Reaching a chosen strain normal to the plane in SiO2 (P3_121) by adjusting biaxial strain in the (0001) plane

Our aim is to tune the biaxial strain in the (0001) plane until the strain normal to the plane of SiO2 (P3_121) equals −0.411 % within 0.080 %, with every step computed using PET-OMat-S in UPET 0.3.1. For this question we are restricted to runs at -2.4, -1.2, +1.2 and +2.4 %.

A first calculation at −1.2 % returns 0.416 %.

The result up to this point is too high. It is known that a crystal that is stretched in a plane usually gets thinner across it, so the setting has to be shifted accordingly, and with +2.4 % the calculation gives −0.762 %.

If the last two results are joined by a straight line, the target falls at about +1.3 %. The closest setting on offer is +1.2 %, which gives −0.382 %.

The result is close enough to the target value of −0.411 % to fall within the tolerance, and the search is complete after three runs.